**Finding the biaxial strain in the (0001) plane that gives AlGa2InO6 (P-3m1) a chosen band gap**

For AlGa2InO6 (P-3m1), the question is which biaxial strain in the (0001) plane brings the band gap to 2.137 eV within 0.007 eV. Calculations with PBEsol+D3 in SIESTA 5.4.2 were used to find out. All structures had first been relaxed with PBEsol, and these relaxed structures were then used for the calculations. For this part of the report, the only settings that could be modelled were -1, -0.5, 0, +0.5 and +1 %.

The search began with a run at 0 %, giving 2.116 eV. This is too low. One result is not enough to tell which way to move, so a second run was done at -0.5 %, and it gives 2.152 eV. None of the available settings met the tolerance. The target, 2.137 eV, lies between the results for -0.5 % and 0 %, two neighbouring settings, and -0.5 % comes closest with 2.152 eV. Drawing a straight line between the two results gives an estimate of about -0.29 % for the target.